We sought, among 11 crystals that contain hafnium, a crystal with an effective hole mass of 1.0 mₑ, within 0.1 mₑ. The effective hole mass was calculated for one candidate at a time with r2SCAN in the unnamed plane-wave code. For reference, the values of band gap obtained in earlier calculations are summarised below for all candidates.

```
candidate                band gap (eV)
Zr4Hf2Ni3Pt3Ge6 (P-4m2)            0.5
Hf3SnO8 (Amm2)                     3.7
HfS2 (Pca2_1)                      1.5
LaHfNO2 (I2_12_12_1)               2.9
HfSiGe2O8 (Pm)                     2.5
HfSiO4 (P-3m1)                     4.4
HfTiZn2O6 (R3)                     3.5
Hf3SnO8 (Immm)                     3.4
KLaHf2O6 (I-42m)                   4.6
ZrHf2TiO8 (R3m)                    2.3
HfSiC2 (P6_3mc)                    1.4
```

The choice of the next candidate draws on earlier results for crystals that contain hafnium, in which a larger band gap was mostly accompanied by a larger effective hole mass.

For HfSiGe2O8, taken first, the result is 1.6 mₑ. Since the result is too high, a candidate with a smaller band gap was selected, namely HfS2 (1.5 eV), which gives 0.4 mₑ. From the last two results, a linear estimate gives a band gap of approximately 2.0 eV. Among the candidates not yet calculated, ZrHf2TiO8 (2.3 eV) is nearest, and its value is 0.7 mₑ. Although the rule guiding the search, combined with the results of three runs, indicates that the desired crystal should have a band gap of between 2.3 eV and 2.5 eV, none of the candidates still to be tried lies in that range, and the search therefore ends here. The value closest to the target of 1.0 mₑ was 0.7 mₑ, for ZrHf2TiO8.